## Looking among crystals that contain barium for a given density of states near the Fermi level

The question is which of 11 crystals that contain barium has a density of states near the Fermi level of 0.28 states/eV per atom, within 0.03 states/eV per atom. We calculate the density of states near the Fermi level one candidate at a time, with PBEsol in FLEUR.

The mean atomic mass is already known for each candidate, as listed below.

```
candidate         structure  mean atomic mass (u)
BaMgGe               P4/nmm                 78.09
Ba2TiNbO6             Fm-3m                 51.14
BaAuP              P6_3/mmc                121.76
BaMgSi               P4/nmm                 63.24
BaY2Zr                P-6m2                101.59
BaZrTe3            P6_3/mmc                122.27
Ba2Hg                I4/mmm                158.42
BaNi2SbAs              I4mm                 90.28
BaBiO3     cubic perovskite                 78.86
BaAu5                P6/mmm                187.03
BaPt5                P6/mmm                185.46
```

Earlier results for crystals that contain barium show that those with a higher mean atomic mass mostly have a higher density of states near the Fermi level, and this guides the choice.

The first candidate is BaMgSi, and its density of states near the Fermi level comes out as 0.13 states/eV per atom. Since the value is too low, we pick a candidate with a higher mean atomic mass. That is BaBiO3, at 78.86 u, which yields 0.16 states/eV per atom. The value falls short, so we go to BaY2Zr, whose mean atomic mass of 101.59 u is higher. We obtain 1.35 states/eV per atom. The result exceeds the target. Next comes BaNi2SbAs, with a lower mean atomic mass of 90.28 u, and it gives 0.71 states/eV per atom. Here the search comes to an end, and without a result. What the computations and the guiding rule tell us is that the mean atomic mass of the wanted crystal lies between 78.86 u and 90.28 u. None of the candidates still untried sits in that range. For reference, the closest we got was 0.16 states/eV per atom, for BaBiO3, across four runs in total.